The question was at which strain along [0001] under uniaxial stress the volume per atom of GaAlSb2 (R3m) reaches 29.89 Å³, within 0.02 Å³. We answered it with SevenNet-l3i5 calculations in SevenNet. The possible settings were -2.25, -1.5, -0.75 and 0 %, and runs were restricted to these.

At 0 %, the first calculation gave 29.95 Å³. Because stretching a crystal usually gives it more volume and the last result was too high, the next setting followed directly: -1.5 %. Its run gave 29.74 Å³. From a linear estimate through the last two runs, the target lay at about -0.43 %. We ran the nearest available setting, -0.75 %, and got 29.85 Å³. Results for -0.75 % and 0 %, two neighbouring settings, enclosed the target of 29.89 Å³. Both lay outside the tolerance, so the search stopped without a match. Of the two, -0.75 % was closer with 29.85 Å³, and a linear estimate put the target at about -0.45 %.

The runs described above are collected in the following table, in the order they were made.

```
strain (%),volume per atom (Å³)
0,29.95
-1.5,29.74
-0.75,29.85
```